In this exercise, the share of As replaced by P is varied until the transverse speed of sound of Al2SbAs (Pmm2) lies within 0.02 km/s of 2.94 km/s. The transverse speed of sound is calculated with PBEsol in VASP 6.6.1. Keep in mind that calculations are possible at 0, 33.3, 66.7 and 100 % only.

We start at 100 % and obtain 3.19 km/s. Since the starting setting was an extreme one and its result came out too high, the search can only move in one direction. Trying 33.3 % gives 2.98 km/s. That moved in the right direction, though not far enough. Going further, to 0 %, gives 2.88 km/s. No setting meets the tolerance. The target of 2.94 km/s lies between the results for 0 % and 33.3 %, two neighbouring settings, but neither is close enough. The closer one is 33.3 %, with 2.98 km/s. A straight line between the two results reaches 2.94 km/s at about 20 %.